Out of 11 crystals that contain lithium, I want one whose effective hole mass comes to 1.260 mₑ within 0.080 mₑ. The calculations use PBE in VASP, and I do them for one candidate at a time. Before these calculations, all structures had been relaxed with PBEsol. For each candidate, the minimum direct gap is known from earlier calculations:

| candidate | structure | minimum direct gap (eV) |
|---|---|---|
| LiLa4AuO8 | Cmmm | 1.77 |
| LiIn2CuTe4 | I-4 | 0.72 |
| LiAsP3HO10 | C2 | 4.52 |
| SrLi4Se2I2 | P4/mmm | 2.08 |
| LiLu4AlS8 | F-43m | 1.27 |
| Li4HN | I4_1/a | 2.37 |
| Li2ScInO4 | I-4m2 | 3.44 |
| Li2TaNbO6 | P4/m | 2.40 |
| Na3LiS4 | P-6m2 | 1.18 |
| LiAgP2Se6 | C2 | 0.89 |
| Li2CdSiSe4 | I-4 | 2.56 |

For crystals that contain lithium, earlier results link a larger minimum direct gap to a larger effective hole mass in most cases. That guided which candidate I took.

For Li2ScInO4, the first candidate, I get 0.866 mₑ. Since the result is below the target, I picked a crystal with a larger minimum direct gap: LiAsP3HO10, at 4.52 eV. It gives 1.216 mₑ. The result meets the target value 1.260 mₑ, so this is the crystal I was looking for.